Which share of In replaced by Ga gives InAs (zinc blende) a bulk modulus of 70.13 GPa, to within 0.70 GPa? Runs with LDA in VASP settle the question. You can run the calculation only at 0, 25, 50, 75 and 100 %.

The search begins at 0 %, which gives 60.37 GPa. Since the first run sits at an end of the available range and falls short of the target, the search continues on the one side that is left. The next run uses 50 % and gives 66.19 GPa. The last two runs, joined by a straight line, suggest about 84 %. The closest available choice is 75 %, and it yields 70.49 GPa. That meets the target within the tolerance. The search ends here, after three runs.